The biaxial strain in the (110) plane that brings the volume per atom of Mn2Co2N (P4/mmm) to 10.23 Å³ ± 0.03 Å³ is sought, using PBEsol in GPAW 26.7.0. The available settings are limited to -2, -1, 0, +1 and +2 %. No other values can be run.

A first calculation at 0 % yields 10.10 Å³. The value is too low. Since stretching a crystal usually gives it more volume, the next run uses +2 %, which gives 10.38 Å³. A straight-line estimate gives about +0.9 %. The nearest setting, +1 %, yields 10.24 Å³. The result lies within the tolerance, and no further runs are needed.